We determine the biaxial strain in the (100) plane for which the density of ScVSiGe (Pmc2_1) equals 5.376 g/cm³ within 0.007 g/cm³, and we do so by running PBEsol calculations in GPAW. Only the settings -2.4, -1.6, -0.8 and 0 % are open to us for calculations.

The search starts at 0 %, where the result is 5.232 g/cm³. So far the result is too low. We know that stretching a crystal usually lowers its density. This points to -0.8 %, which yields 5.279 g/cm³. From a linear estimate based on the last two runs, we expect the target near -2.45 %. We run at -2.4 %, the closest available setting, and obtain 5.376 g/cm³. This meets the target of 5.376 g/cm³ within the tolerance, and the search finishes after three runs.